### Biaxial strain in the (100) plane required for a target in-plane stress in HfTiPb2O6 (P4mm)

To find at which biaxial strain in the (100) plane the in-plane stress of HfTiPb2O6 (P4mm) comes to 1.2 GPa, within 0.3 GPa, we ran calculations with PBE in the unnamed code. Only the settings -1.5, -0.75, +0.75 and +1.5 % can be used for the calculations.

The first run, at -1.5 %, gives -3.0 GPa. So far the result is too low. It is known that more stretching needs more tensile stress, and this points to +0.75 % as the next setting. That run gives 1.3 GPa. This meets the tolerance, and no further runs are needed.